The task was to determine at which strain along [0001] under uniaxial stress ScAlGaInO6 (R3) has a density of 5.43 g/cm³ to within 0.01 g/cm³. I answered it with PBE runs in VASP 6.6.1. The available settings are limited to -3, -1.5, 0, +1.5 and +3 %, and I have no runs at any other value.

The first run, at 0 %, gave 5.34 g/cm³. At this point the result is too low. I know that stretching a crystal usually lowers its density, so the next setting to try is −1.5 %. It gave 5.39 g/cm³. The linear estimate from the two latest runs is −2.7 %. Taking the nearest setting, −3 %, I obtained 5.43 g/cm³. The result lies within the tolerance of the target, so no further runs are needed.